The search covers 11 crystals that contain carbon. The goal is a longitudinal speed of sound of 2.788 km/s, within 0.100 km/s. Each candidate is calculated in turn with MACE-MPA-0 in MACE.

The candidates and their volumes per atom from earlier calculations are listed in the table.

| candidate | volume per atom (Å³) |
|---|---|
| Zr4Hf2C3N3 (Cm) | 12.38 |
| TaVC2 (P-3m1) | 10.56 |
| TiNbWC3 (P3m1) | 10.61 |
| TaVCN (Cm) | 10.19 |
| GeSn2C (P-4m2) | 22.25 |
| Ge3Pb2C (P3m1) | 24.77 |
| WSiC2 (Pmn2_1) | 11.49 |
| TiNbCN (P3m1) | 10.77 |
| Ge4SnC (P2_1) | 20.31 |
| TaNb2VC2 (Cm) | 13.29 |
| Ta3Nb3C2S4 (P-3m1) | 14.53 |

Among crystals that contain carbon, those with a larger volume per atom mostly have a lower longitudinal speed of sound. Earlier results show this. The search uses it.

The search starts with TiNbCN. The result is 8.518 km/s. Since this exceeds the target, the search moves to a larger volume per atom. GeSn2C has 22.25 Å³ and gives 4.340 km/s. The result is above the target, so a crystal with a larger volume per atom comes next. This is Ge3Pb2C, with 24.77 Å³. Its result is 2.807 km/s. Its value meets the target of 2.788 km/s. This is the crystal that was looked for.